For Al2Cu2Ag2Au3 (P3m1), the goal is a change in volume per atom of −1.0 % within 0.1 %, and the pressure that gives it is sought through PBEsol calculations in VASP 6.6.1. Only the settings 1.5, 3, 4.5 and 6 GPa were available for the runs.

A first run is made at 3 GPa and gives −2.0 %. Since the value is below the target and a single run gives no direction, a second run follows at 4.5 GPa, giving −2.9 %. Drawing a straight line through the last two results puts the target at about 1.3 GPa. Of the available settings, 1.5 GPa is nearest, and it gives −1.0 %. With this value inside the tolerance, the search stops after three runs.